Among 9 crystals that contain indium, one with a maximum zone-centre phonon frequency without LO shift of 141.55 cm⁻¹ (tolerance 20.00 cm⁻¹) is sought. Each candidate is calculated in turn at the vdW-DF-cx level in SIESTA.

Values of mean nearest-neighbour distance for each candidate, from earlier calculations, are listed below.

```
candidate,mean nearest-neighbour distance (Å)
GaInBi2 (R-3m),3.02
Ga3InTe2Se2 (P3m1),2.59
InBrO (Pmmn),2.35
InCuAgIr (Pmmm),2.75
In2Si (antifluorite),2.91
Li2InNi (F-43m),2.68
InAgO2 (R-3m),2.12
InWO4 (Cmmm),1.99
AlIn2P3 (P-3m1),2.66
```

Earlier results for crystals that contain indium show that those with a larger mean nearest-neighbour distance mostly have a lower maximum zone-centre phonon frequency without LO shift. This guides the choice of candidates.

The search starts with Ga3InTe2Se2, which gives 285.86 cm⁻¹. The result exceeds the target. The next candidate has a larger mean nearest-neighbour distance: In2Si (2.91 Å), which gives 184.62 cm⁻¹. Fitting a straight line to the last two points, the target corresponds to a mean nearest-neighbour distance near 3.05 Å. GaInBi2, at 3.02 Å, is the nearest candidate left and yields 114.83 cm⁻¹. The three runs completed do not yield the wanted crystal. Taken together with the search rule, they bound its mean nearest-neighbour distance between 2.91 Å and 3.02 Å. None of the candidates not yet computed has a mean nearest-neighbour distance in that interval, so the search stops here. The closest result was GaInBi2's, at 114.83 cm⁻¹.